Tuning the band gap of BaTiO3 (Amm2) by changing the shear strain between [010] and [001]

Here we want to know what shear strain between [010] and [001] brings the band gap of BaTiO3 (Amm2) to 2.01 eV, within a tolerance of 0.03 eV. Each step is a calculation with optPBE-vdW using VASP. Before you choose, check which settings are available. The calculations exist only for 0, +1.5, +3 and +4.5 %.

Starting at 0 %, the result is 2.24 eV. At this point the search has one direction open: the first run used an end setting and its value was too high. So +1.5 % is next, and it gives 2.17 eV.

A straight line through the last two runs reaches the target at about +4.9 %. The nearest available setting is +4.5 %, which gives 1.92 eV. Next, we draw a straight line through the last two points. It meets the target near +3.4 %, so we run at +3 %, the closest setting, and get 2.07 eV. Neighbouring settings +3 % and +4.5 % bracket the target of 2.01 eV, yet neither comes within the tolerance, so no setting works here. Of the two, +3 % comes closest, giving 2.07 eV. Drawing a straight line between the two results, we would reach the target at about +3.6 %.